A target work function among films that contain phosphorus

The question is which of 14 films that contain phosphorus reaches a work function of 4.579 eV, with a tolerance of 0.070 eV. PBEsol calculations in the unnamed code test one candidate at a time. The following values of mean nearest-neighbour distance for the candidates come from earlier calculations.

\begin{tabular}{lrrr}
\hline
candidate & crystal structure & film & mean nearest-neighbour distance (Å) \\
\hline
YP5(001) & P2\_1/m & 10.3 Å & 2.29 \\
Mg3Cu20Hg2P10(001) & – & 9 Å, Hg at the surface & 2.30 \\
NaMnP(100) & P4/nmm & 5.6 Å & 2.48 \\
AlB2AsP2(11-20) & P3m1 & 10.0 Å & 2.05 \\
GaInP2(11-20) & R-3m & 3.7 Å & 2.38 \\
Ni5As2P8(001) & – & 14 Å, As at the surface & 2.20 \\
Nb2As3P(010) & Cm & 10.0 Å & 2.53 \\
ScP(11-20) & P6\_3/mmc & 7.4 Å & 2.54 \\
Mn2P(10-10) & P-62m & 20.8 Å & 2.29 \\
Ba3Mn6As2P4(101) & – & 11 Å, As at the surface & 2.44 \\
MnFeP2(010) & Pmn2\_1 & 10.4 Å & 2.23 \\
Ti3Mo3P2N4(10-10) & – & 7 Å, P at the surface & 2.15 \\
MoP(11-20) & WC type & 6.4 Å & 2.39 \\
ScPd2P(010) & – & 7 Å, Sc at the surface & 2.36 \\
\hline
\end{tabular}

Within films that contain phosphorus, mean nearest-neighbour distance and work function mostly move in opposite directions in earlier results, with a larger mean nearest-neighbour distance giving a smaller work function. This guides which candidate comes next.

Calculated first, GaInP2(11-20) gives a work function of 4.746 eV. That lies above the target. Choosing a larger mean nearest-neighbour distance leads to MoP(11-20), at 2.39 Å, which gives 4.612 eV. It is therefore the crystal that was sought, and no further candidates need checking.